The aim of this search is to find the biaxial strain in the (0001) plane at which the mean nearest-neighbour distance of Lu (hcp) reaches 3.3437 Å, within 0.0005 Å. Each setting is checked by a calculation with PBEsol in VASP. No runs can be made between the listed settings, which are 0, +1, +2 and +3 %.

The search begins at 0 %, where the calculation gives 3.3331 Å. The value obtained so far is too low. Because stretching a crystal usually moves its atoms apart, the search moves to +2 %, which gives 3.3399 Å.

A linear estimate based on the last two runs gives about +3.1 %, and the run at the nearest available setting, +3 %, results in 3.3437 Å. The value is close enough to the target, and the workflow ends the search at this point.

For reference, the runs described so far are listed below in the order in which they were performed.

| strain (%) | mean nearest-neighbour distance (Å) |
|---|---|
| 0 | 3.3331 |
| 2 | 3.3399 |
| 3 | 3.3437 |